The question addressed here is which biaxial strain in the (001) plane yields a strain normal to the plane of -0.5 % for La2C3 (I-43d), within 0.1 %. It is answered by PET-MAD-S 1.6 calculations in UPET 0.3.1. Runs are possible at -1.6, -0.8, +0.8 and +1.6 % only, and no other settings were considered.

A first run at -0.8 % gives 0.5 %. It is known that a crystal that is stretched in a plane usually gets thinner across it. With the value so far too high, +0.8 % was therefore calculated next, giving -0.5 %. This is within the tolerance of the target, -0.5 %, and the search was ended after two runs.